At which biaxial strain in the (001) plane does the volume per atom of Al8Ga2Sb5AsP4 (C2) reach 25.034 Å³, within 0.040 Å³? Calculations with PBEsol in VASP 6.6.1 are used to find out. Results can be obtained at -1, 0, +1 and +2 %, but not at intermediate settings.

A first calculation at 0 % yields 24.763 Å³. It is established that stretching a crystal usually gives it more volume. With the value so far too low, the search continues at +2 %. The result is 25.242 Å³. A straight line through the last two runs reaches the target at about +1.1 %. The nearest available setting is +1 %, which gives 25.007 Å³. This is within the tolerance, and the search ends.